This part of the data set asks at which biaxial strain in the (10-10) plane the minimum optical phonon frequency of AlAs (wurtzite) reaches 57.1 cm⁻¹, within 0.5 cm⁻¹. The answer comes from calculations with PBEsol in GPAW. The settings covered by the runs are -3, -2, -1 and 0 %. No other settings can be checked with this data.

At −2 %, the first calculation gives 60.5 cm⁻¹. This is too high. With one run it is not yet clear which way to go, so a second run is made at −3 %. It gives 57.1 cm⁻¹. The result is within the tolerance, so the search stops here.